# Finding the thickness of a hydrogen-capped film with (10-10) faces that gives SiGe (wurtzite) a target minimum direct gap

I searched for the thickness of a hydrogen-capped film with (10-10) faces that gives SiGe (wurtzite) a minimum direct gap of 0.84 eV, accepting a deviation of 0.02 eV. All runs used PBE with VASP. Structural relaxation was carried out separately, with PBEsol, prior to these calculations. The available settings are limited to 6.8, 10.2, 13.6 and 16.9 Å, so the answer has to be taken from among these.

At 6.8 Å, the calculation gives 1.08 eV.

An extreme setting was used first, and the value it produced is too high. The remaining options are all on one side, so the next run is at 10.2 Å, with the result 0.84 eV. This lies within the tolerance, so the search ends here.